Finding a crystal of a chosen volume per atom among crystals that contain iridium

A search is made among 10 crystals that contain iridium for a volume per atom of 16.388 Å³, within 0.200 Å³. One candidate at a time is calculated, with PBEsol in Quantum ESPRESSO.

For guidance, the already known mean atomic mass of every candidate is tabulated below.

| candidate | structure | mean atomic mass (u) |
|---|---|---|
| LiIr2Sn | Heusler | 127.5 |
| IrTe2 | C2/m | 149.1 |
| BaScIr6Si4 | P6/mmm | 120.7 |
| TiAgIr2 | P4/mmm | 135.0 |
| TiNiIr2Si4 | Pm | 75.4 |
| Al3CoNiIr | P3m1 | 65.1 |
| HfIr2 | cubic Laves | 187.6 |
| Al2Ir | I4_1/amd | 82.1 |
| Ti4Au3Ir | P4/mmm | 121.8 |
| Al4CoNi2Ir | Pmmm | 59.6 |

The choice was guided by earlier results for crystals that contain iridium: where the mean atomic mass is higher, the volume per atom is mostly larger as well.

1. For Al2Ir, taken first, the volume per atom is 15.401 Å³.
2. Below target, so the next candidate has a higher mean atomic mass: BaScIr6Si4 at 120.7 u, giving 16.362 Å³.

With this, a crystal matching the target of 16.388 Å³ is identified. The search ends here.